# The volume per atom of Ge6SnTe6Se (Cm) as a function of strain along [100] under uniaxial stress, with a search for a target value

The question is which strain along [100] under uniaxial stress brings the volume per atom of Ge6SnTe6Se (Cm) to 28.90 Å³ within 0.04 Å³. I calculate this with PBE in CP2K 2026.2. Runs were possible only at 0, +1.5, +3 and +4.5 %, so the answer is limited to these settings.

The run at 0 % comes first and gives 28.34 Å³.
So far the result is too low, and stretching a crystal usually gives it more volume. I therefore tried +3 % next and got 28.91 Å³.
This result is within the tolerance, which ends the search after two runs.
Between the runs, interpolation gives about +2.95 % for exactly 28.90 Å³.